The task: among 10 crystals that contain lanthanum, find one whose formation energy is -3.055 eV/atom, within 0.080 eV/atom. We run PBE in GPAW for one crystal at a time. Earlier calculations give the mean nearest-neighbour distance of each candidate. Here they are.

```
candidate    structure  mean nearest-neighbour distance (Å)
LaCeCu2Sn2       P-3m1                                 2.87
La2CoSnO6        Fm-3m                                 2.17
LaCo2SiGe         I4mm                                 2.48
LaHg         CsCl type                                 3.40
LaNi3Sn2        P6/mmm                                 2.71
LaRe2SiC          Cmcm                                 2.25
LaPd2As2        I4/mmm                                 2.71
LaYAl2O6         P-3m1                                 1.96
SrLaFeO4          Cmcm                                 2.14
LaSn3       Cu3Au type                                 3.40
```

Among crystals that contain lanthanum, a larger mean nearest-neighbour distance mostly goes with a higher formation energy, according to earlier results. That helps us pick the next candidate. First candidate: SrLaFeO4. Its formation energy is -2.479 eV/atom. That is too high. So next we pick a crystal with a smaller mean nearest-neighbour distance: LaYAl2O6, at 1.96 Å. It gives -3.108 eV/atom. The search is over after two runs: this crystal is the one we were looking for.